Goal: find the pressure at which CoPt (WC type) has a Fermi velocity of 3.77 ×10⁵ m/s, give or take 0.01 ×10⁵ m/s. Method: PBEsol in GPAW. The settings we could run are 0, 2, 4, 6 and 8 GPa. Nothing in between was computed.

The first calculation, at 0 GPa, gives 3.71 ×10⁵ m/s.

The value from the first run is too low, and that run used the end setting of the range. So the only settings worth trying are on the opposite side. With 2 GPa the result is 3.73 ×10⁵ m/s.

A straight line through the last two runs reaches the target at about 6.0 GPa. The nearest available setting is 6 GPa, which gives 3.77 ×10⁵ m/s.

Close enough to the target of 3.77 ×10⁵ m/s. Done after three runs.